The target is a volume per atom of 28.615 Å³ for Sc2GeTe2Se2 (I-4m2), with a tolerance of 0.200 Å³. The share of Sc replaced by Sb is varied, and each setting is calculated with PBE in VASP. Only the values 0, 25, 50, 75 and 100 % can be sampled in the calculations.

The starting point is 25 %. It gives 27.749 Å³. The value is too low. A second run, at 75 %, is needed to see which way to go. It gives 29.383 Å³. From a straight line through the last two points, the target lies at about 51 %. The run at 50 % gives 28.538 Å³. This result lies close enough to the target of 28.615 Å³. The search stops after three runs.